The mean nearest-neighbour distance of ScGeSbSe4 (I-4m2) should come to 2.752 Å, within 0.002 Å. The strain along [001] under uniaxial stress that achieves this is sought with PET-OMat-S in UPET. At -2.4, -1.2, 0, +1.2 and +2.4 % a run is possible, and at no other setting.

The first run, at 0 %, gives 2.762 Å.

The value so far is too high. Since stretching a crystal usually moves its atoms apart, the next setting is -2.4 %. It gives 2.734 Å.

A straight line through the last two runs reaches the target near -0.9 %. The nearest available setting is -1.2 %, which gives 2.752 Å.

Close enough to 2.752 Å. The search stops after three runs.

Below, each run from the text above appears in sequence.

| strain (%) | mean nearest-neighbour distance (Å) |
|---|---|
| 0 | 2.762 |
| -2.4 | 2.734 |
| -1.2 | 2.752 |